For Nb2C (CdI2 type), we look for the thickness of a film with (10-10) faces at which the density of states near the Fermi level comes to 1.025 states/eV per atom, allowing a deviation of 0.020 states/eV per atom. Each run uses PBEsol in VASP. Before these calculations, all structures were relaxed with a different method, PBE. Calculations are available only at the following settings: 5.4, 8.1, 10.8 and 13.6 Å.

We begin at 10.8 Å and obtain 0.708 states/eV per atom. The value is too low, but one result does not show the direction. A second run at 13.6 Å gives 0.661 states/eV per atom. That step went the wrong way, so the next run is at 5.4 Å, on the other side. It gives 1.032 states/eV per atom. With this result inside the tolerance, the search ends after three runs.